# Progress on a search of films with (010) faces by electron affinity

Which of the 15 films with (010) faces reaches an electron affinity of 2.1 eV, within 0.1 eV? We answer this by calculating candidates one at a time with PBE0@PBE in GPAW. We did not relax the structures with the same method. They had been relaxed with PBEsol before these calculations.

We start from the band gap of each candidate, which earlier calculations provide:

| candidate | crystal structure | film | band gap (eV) |
|---|---|---|---|
| Ca2ZrSnS6(010) | P2_1/c | 14.0 Å | 2.5 |
| Al2In2As3P(010) | Cm | 6.2 Å | 1.6 |
| ZrHfO4(010) | Pc | 10.1 Å | 6.0 |
| HfSiO4(010) | Cmmm | 13.0 Å | 4.1 |
| CsGaSe3(010) | P2_1/c | 6.4 Å | 3.8 |
| Al3AsP2(010) | Imm2 | 11.8 Å | 2.3 |
| AlGa2Sb3(010) | Imm2 | 19.5 Å | 1.7 |
| Zn2SeS(010) | Cm | 3.9 Å | 4.8 |
| HfSnS4(010) | Pc | 6.3 Å | 2.3 |
| TaAlO4(010) | Pbcn | 5.6 Å | 7.1 |
| CsI3(010) | Pnma | 6.8 Å | 3.5 |
| ZrS2(010) | P2_1/c | 9.5 Å | 2.4 |
| Al2GaIn3As3P3(010) | Cm | 6.1 Å | 1.7 |
| MgZnO2(010) | Cm | 6.5 Å | 4.6 |
| MgZn3O4(010) | Cm | 4.9 Å | 4.4 |

We let earlier results guide the search. For films with (010) faces, those with a larger band gap have mostly shown a smaller electron affinity. A first run for HfSnS4(010) yields 4.8 eV. The result is above the target, which points to a crystal with a larger band gap. Next is TaAlO4(010) (7.1 eV), giving 2.1 eV. This is within the tolerance, so this crystal is the one sought.